At which pressure does the lattice parameter a of ScGaN2 (P4/mmm) reach 3.07 Å, within 0.01 Å? We answer this with SevenNet-0 calculations in SevenNet. The available settings are 0, 3, 6 and 12 GPa. No other settings can be run.

At 0 GPa, the first run gives 3.12 Å. The last result is too high, and pressure usually shortens the lattice parameters. The next setting is 6 GPa. It yields 3.10 Å.

A straight line through the last two runs reaches the target at about 15.0 GPa. The nearest available setting is 12 GPa. It gives 3.07 Å. This lies within the tolerance. The search stops here, after three runs.